**Search among films that contain indium for a target ionisation energy**

Search over 11 films that contain indium for an ionisation energy of 5.23 eV, within 0.03 eV. Method: AM05. Program: Quantum ESPRESSO. One candidate per run. Structures were relaxed with PBEsol before these calculations. Band gap for each candidate, from earlier calculations:

| candidate | crystal structure | film | band gap (eV) |
|---|---|---|---|
| InAs(110) | zinc blende | 17.2 Å | 0.4 |
| AlInP2(11-20) | R3m | 8.0 Å | 1.4 |
| InP(110) | – | 10 Å, P at the surface | 1.0 |
| In5As2P3(110) | – | 10 Å, As at the surface | 0.9 |
| In2SbAs(11-20) | P3m1 | 8.9 Å | 1.0 |
| In3As2P(100) | Imm2 | 8.5 Å | 1.0 |
| In2SeS(100) | Pmn2_1 | 8.1 Å | 1.0 |
| ScInO3(100) | C2/m | 11.5 Å | 2.1 |
| GaInP2(11-20) | R3m | 8.0 Å | 1.3 |
| GaInN2(11-20) | P3m1 | 10.1 Å | 0.8 |
| In5Sb2P3(110) | – | 10 Å, Sb at the surface | 0.3 |

Trend for films that contain indium: larger band gap, mostly higher ionisation energy. Used to guide the search.

The first candidate is AlInP2(11-20). Its ionisation energy is 5.47 eV. Too high, so the search moves to a smaller band gap. GaInP2(11-20) has 1.3 eV and gives 5.23 eV. This is the one that was looked for, with the target of 5.23 eV met.